This section searches 11 crystals that contain scandium for a formation energy of -0.8916 eV/atom, with a tolerance of 0.0300 eV/atom. Each candidate is calculated in turn with PET-OMAD-S using UPET. The table below lists each candidate together with its mean atomic mass, which is known beforehand.

```
candidate           mean atomic mass (u)
Sc3AgIr2 (P-3m1)                   104.5
ScGa3In2N6 (P3m1)                   47.3
Sc2AlGaN4 (P2/m)                    30.3
Sc6InB2Sb (P4/mmm)                  52.8
ScAl2Ga3N6 (P-4m2)                  32.7
YScAl2N4 (P4/mmm)                   30.5
Sc4In3N7 (R3m)                      44.5
LiScTeS (Pmm2)                      52.9
ScTe (wurtzite)                     86.3
ScPb2PS6 (Fm-3m)                    68.3
ScAlP2 (R-3m)                       33.5
```

For crystals that contain scandium, earlier results indicate that the mean atomic mass and the formation energy mostly rise together: a higher mean atomic mass tends to accompany a higher formation energy. The choice of candidates follows this.

1. For ScTe, the first candidate, the calculation gives -0.7168 eV/atom.
2. This result is too high, so the next candidate has a lower mean atomic mass: ScPb2PS6, with 68.3 u. It gives -0.4689 eV/atom.
3. With ScPb2PS6, the result moved away from the target. The mean atomic mass is therefore not all that counts, and further candidates are needed. To bring the value down, the next candidate is ScAlP2, with a lower mean atomic mass of 33.5 u. Its result is -0.8980 eV/atom.

This is the crystal that was looked for, and the search ends.